# Determination of the pressure at which KMg4As2P (P4/mmm) attains a specified minimum direct gap

Which pressure gives KMg4As2P (P4/mmm) a minimum direct gap of 2.38 eV, to a tolerance of 0.03 eV? Runs with GLLB-SC in GPAW settle the question. Structural relaxation had been carried out earlier with HSE06. Calculations are available at the following settings only: 0, 1, 2, 3 and 4 GPa.

At 0 GPa, the starting point, the result is 2.75 eV.

At the extreme setting used first, the value was too high. This leaves only the settings on one side to be tried. The run at 2 GPa gives 2.40 eV. The result meets the target within the tolerance, and the search stops here, after two runs.